# Tuning the lattice parameter a of LiPtRhBi (F-43m) by pressure

Exercise: at which pressure does the lattice parameter a of LiPtRhBi (F-43m) reach 6.343 Å, within 0.007 Å? Calculations with PBE in GPAW 26.7.0 answer this. The available settings are limited to 0, 3, 6 and 9 GPa.

Start at 3 GPa: the result is 6.433 Å.

So far the result is too high, and pressure usually shortens the lattice parameters. This points to 9 GPa, which gives 6.339 Å.

This lies within the tolerance, so the search ends after two runs.

An interpolation between the runs gives about 8.74 GPa for exactly 6.343 Å.